This workflow looks for the biaxial strain in the plane normal to [111] that brings the shortest interatomic distance of MgSe (rock salt) to 2.735 Å, allowing a deviation of 0.002 Å, and answers the question with r2SCAN calculations in the unnamed code. Runs are possible only at the following settings: -2.5, -2.08, -1.25, -0.83, -0.42 and 0 %.

The search begins at −0.83 %, where the calculation gives 2.725 Å.
The value obtained so far is too low. Because stretching a crystal usually moves its atoms apart, the search moves to −0.42 %, which gives 2.730 Å.
The linear estimate from the last two runs is about −0.01 %. Taking the nearest available setting, 0 %, the calculation gives 2.736 Å.
The result is within the tolerance, so the workflow accepts it and stops the search.